We want the thickness of a film with (11-20) faces at which the electron affinity of MgZnCdO3 (P3m1) reaches 4.346 eV, within 0.020 eV, and we find it with PBE calculations in GPAW. We can only run calculations at 5, 6.7, 8.4 and 10.1 Å, so those are the settings we have to work with.

The first run, at 6.7 Å, gives 4.259 eV.

We're below the target, but with a single run we can't tell which direction helps. So we run at 5 Å and get 4.098 eV.

Wrong direction. We go to the other side, to 8.4 Å, and get 4.338 eV.

We now hit 4.346 eV within the tolerance, which finishes the search after three runs.

Below, the runs appear in the order we made them, each one as described above.

<table>
<tr><th>thickness (Å)</th><th>electron affinity (eV)</th></tr>
<tr><td>6.7</td><td>4.259</td></tr>
<tr><td>5</td><td>4.098</td></tr>
<tr><td>8.4</td><td>4.338</td></tr>
</table>